The question here is at which strain along [100] under uniaxial stress the density of Si3SnC4 (Amm2) reaches 4.452 g/cm³, within 0.004 g/cm³. Calculations with GFN1-xTB in tblite are used to answer it. Runs are possible at -1.6, -0.8, 0, +0.8 and +1.6 % and at no other setting.

At -0.8 %, the first calculation gives 4.481 g/cm³. With the result too high, the choice of the next setting follows from the fact that stretching a crystal usually lowers its density. Running 0 % gives 4.460 g/cm³. That step was in the right direction but too short. We go further, to +0.8 %, which gives 4.441 g/cm³. The target of 4.452 g/cm³ falls between the results of neighbouring settings 0 % and +0.8 %. Neither of these is within the tolerance, and there is no setting in between, so the search stops here. The closer of the two is 0 %, with 4.460 g/cm³. On a straight line between the two results, 4.452 g/cm³ would be reached at about +0.34 %.